Among 16 crystals of four elements, we look for a band gap of 4.938 eV. A deviation of up to 0.200 eV is accepted. Candidates are calculated one by one with HSE06@PBE, using GPAW 26.7.0. The structures used here come from an earlier relaxation with r2SCAN. The mean atomic mass is already known for each candidate. The table lists it.

| candidate | structure | mean atomic mass (u) |
|---|---|---|
| CaTaNO2 | P4/mmm | 53.41 |
| Zn3Cd2HgS6 | P1 | 67.83 |
| Na2AgSbBr6 | Fm-3m | 75.50 |
| Al2InAsP2 | Cm | 50.94 |
| Zr5HfSi2O16 | I-4m2 | 39.45 |
| Cs3P2Br4Cl5 | P1 | 68.40 |
| Ca2ZrHfO6 | P4/mmm | 44.59 |
| Al3InP2O10 | P1 | 26.11 |
| Si2GeSn3O12 | P2 | 37.61 |
| Cs6IClO2 | P-6m2 | 99.18 |
| BaHfSi3O9 | P-6c2 | 38.86 |
| K3SeO4F | I4/mcm | 31.03 |
| ZrHfPb2O6 | P4/mmm | 78.01 |
| ZnCdHgTe3 | Imm2 | 126.86 |
| CaHfAl2O6 | I-42m | 36.85 |
| GaIn2SbP2 | Imm2 | 80.51 |

In crystals of four elements, mean atomic mass and band gap mostly move in opposite directions: a higher mean atomic mass goes with a smaller band gap. Earlier results show this, and we use it here.

We start with Cs3P2Br4Cl5. The result is 2.648 eV.

Too low. We move to a lower mean atomic mass and pick CaHfAl2O6, whose mean atomic mass is 36.85 u. This gives 4.990 eV.

So the search ends with this crystal, close enough to 4.938 eV.